## Determination of the biaxial strain in the (0001) plane at which YTe (WC type) attains a specified minimum optical phonon frequency

This entry documents a search for the biaxial strain in the (0001) plane at which YTe (WC type) attains a minimum optical phonon frequency of 128.62 cm⁻¹ (tolerance 0.50 cm⁻¹), using MACE-MPA-0 in MACE. Results exist for the settings 0, +0.75, +1.5 and +2.25 % only. Intermediate settings were not computed.

A first calculation at 0 % gives 135.20 cm⁻¹.

A value that is too high at the outermost setting leaves only one direction open. This was the outcome of the first run, and the search continued with +1.5 %, which gave 128.46 cm⁻¹. With this result the target of 128.62 cm⁻¹ is met within the tolerance, and the search ends.